We search 10 crystals of space group Pm for a density of 8.0 g/cm³, within 0.1 g/cm³. Each candidate needs its own calculation. These use PET-OMAD-S in UPET.

We already have the mean atomic mass of each candidate. The table shows these values.

| candidate | mean atomic mass (u) |
|---|---|
| Zn2Hg2TeSe3 | 112 |
| AlIn3Sb2As2 | 96 |
| TaNbTe5 | 130 |
| WSnO5 | 55 |
| Y2Al3Ga3N8 | 36 |
| Zn2Cd4Se3S3 | 76 |
| AgAu3Hg4Te4I4 | 157 |
| Al2Ga2AsP3 | 45 |
| WSiO5 | 42 |
| Ge2SnN4 | 46 |

For crystals of space group Pm, earlier results link two properties. A higher mean atomic mass mostly comes with a higher density. We pick candidates with this in mind. The first candidate is WSnO5. Its density comes out as 6.7 g/cm³. Too low. We move to a higher mean atomic mass and choose AlIn3Sb2As2 (96 u). The result is 5.3 g/cm³. Against the rule of thumb, AlIn3Sb2As2 moved the result away from the target. So the mean atomic mass does not explain everything. The search continues. We are below the target. Next is AgAu3Hg4Te4I4, with a higher mean atomic mass of 157 u. Its result is 8.0 g/cm³. The tolerance is met. We have found the crystal we were looking for.